At what biaxial strain in the (001) plane does KNbO3 (cubic perovskite) reach a density of 4.340 g/cm³, within 0.010 g/cm³? To find out, I run calculations with MACE-MPA-0 in MACE 0.3.16. Runs are possible only at the following settings: -2, -1, 0, +1 and +2 %.

At 0 % the result is 4.476 g/cm³. The value so far is too high. Since stretching a crystal usually lowers its density, the next run moves to +1 %, which gives 4.406 g/cm³. From the last two runs, a linear estimate gives +1.9 %. The closest setting available is +2 %, and it gives 4.337 g/cm³. That is close enough to the target of 4.340 g/cm³, and the search stops after three runs.